# Matching a wanted band gap within crystals that contain germanium

Among 13 crystals that contain germanium, we seek one whose band gap equals 2.883 eV within 0.100 eV, evaluating the candidates one after another with PBEsol in GPAW. The crystal structures used here had been relaxed beforehand with a different method, PBE. The mean atomic mass is already known for every candidate and is listed in the table below.

\begin{tabular}{lr}
\hline
candidate & mean atomic mass (u) \\
\hline
Pt2SiGe (P2\_1/m) & 122.72 \\
Zn2SiGeN4 (Pc) & 35.94 \\
GeBiSbTe4 (I-4m2) & 130.54 \\
LaPt2SiGe (P4/nmm) & 125.96 \\
GeCO4 (F-43m) & 24.77 \\
ScNbGe2O6 (Amm2) & 37.91 \\
SiGe2Sn3N8 (Pm) & 45.82 \\
Ge6SnTe6Se (Cm) & 99.93 \\
CoNi3Si2Ge2 (Pm) & 54.56 \\
LaCrGe3 (P6\_3/mmc) & 81.76 \\
HfTiSiGe (Pmmm) & 81.77 \\
GeO2 (P3\_221) & 34.88 \\
HfGeO4 (P-42\_1m) & 52.52 \\
\hline
\end{tabular}

Among crystals that contain germanium, a higher mean atomic mass has mostly gone with a smaller band gap in earlier results, which helped direct the search.

For the first candidate, SiGe2Sn3N8, the calculation gives 0.798 eV. The value falls short of the target, so the next candidate has a lower mean atomic mass. This is GeCO4, with 24.77 u, and it gives 3.071 eV. A linear estimate from the last two results places the target near a mean atomic mass of 26.51 u, so we take GeO2, the closest remaining candidate at 34.88 u, which yields 3.184 eV. With GeO2, the result moves away from the target despite the rule of thumb, so the mean atomic mass is not the only factor. The search goes on. Since the result lies above the target, we turn to a crystal with a higher mean atomic mass, namely ScNbGe2O6 (37.91 u), which yields 2.863 eV. This crystal therefore meets the target of 2.883 eV, which completes the search after four runs.